Our task is to find, among 11 crystals of three elements, a crystal whose minimum direct gap equals 2.686 eV within 0.100 eV. Calculations with PBE+D3(BJ) in GPAW 26.7.0 are carried out for one candidate at a time. All structures entered the calculations in the form obtained from an earlier relaxation with PBEsol.

The mean atomic mass of each candidate is already known and is listed below.

```
candidate          mean atomic mass (u)
LiInO2 (I4_1/amd)                 38.44
MgSiO3 (R-3c)                     20.08
Al5GaP6 (P3m1)                    32.54
ZnGa2Se4 (I-4)                    74.39
KMgSb (P6_3mc)                    61.72
NaSnP (P6_3mc)                    57.56
Al3As2P (P3m1)                    43.63
Ge2CO6 (C2)                       28.14
Ga5InN6 (Cm)                      45.62
CsAgO (I4/mmm)                    85.59
GeSnSe4 (I-4)                     84.54
```

Among crystals of three elements, a higher mean atomic mass has mostly gone together with a smaller minimum direct gap in earlier results. We use this tendency to choose among the candidates.

For Ge2CO6, the first candidate, the minimum direct gap is found to be 3.879 eV.

Too high a value calls for a higher mean atomic mass. The next candidate is NaSnP, at 57.56 u, and it yields 1.270 eV.

A linear estimate from the last two results places the target near a mean atomic mass of 41.59 u. The closest remaining candidate is Al3As2P, with 43.63 u. It yields 2.184 eV.

Joining the last two results by a straight line, we expect the target at a mean atomic mass of roughly 35.98 u. Among the candidates left, LiInO2 (38.44 u) is nearest, and its result is 2.645 eV.

The result matches the target of 2.686 eV within the tolerance, so this is the crystal we were looking for.